I looked for a density of 12.039 g/cm³, within 0.400 g/cm³, among 11 crystals that contain nitrogen. Each candidate was calculated in turn, using LDA in the unnamed plane-wave code. Here are the candidates with their known mean atomic masses:

| candidate | structure | mean atomic mass (u) |
|---|---|---|
| W3MoN4 | Pmn2_1 | 88 |
| B5Sb3N8 | P3m1 | 33 |
| Hf3MoN4 | Pmn2_1 | 86 |
| Ga3AlN4 | Amm2 | 37 |
| H4NF | P6_3mc | 6 |
| ScInN2 | P-3m1 | 47 |
| Al2In4PN5 | P3m1 | 51 |
| WMo3N4 | P-3m1 | 66 |
| TiSi5N8 | I-4 | 21 |
| Ga2InN3 | P3m1 | 49 |
| AlIn3P2N2 | R3m | 58 |

The choice follows a trend seen for crystals that contain nitrogen: where the mean atomic mass is higher, the density is mostly higher too. I started with TiSi5N8, which gave 3.610 g/cm³. The value was too low, so the next candidate needed a higher mean atomic mass. WMo3N4 has 66 u. Its result was 11.293 g/cm³. Too low. Next was Hf3MoN4, with a higher mean atomic mass of 86 u. The result was 13.028 g/cm³. I stopped the search after three runs. We were aiming at 12.039 g/cm³, and the crystal did not turn up. From the results and the search rule, its mean atomic mass should be between 66 u and 86 u. There is no untried candidate in that range. The nearest result was for WMo3N4, at 11.293 g/cm³.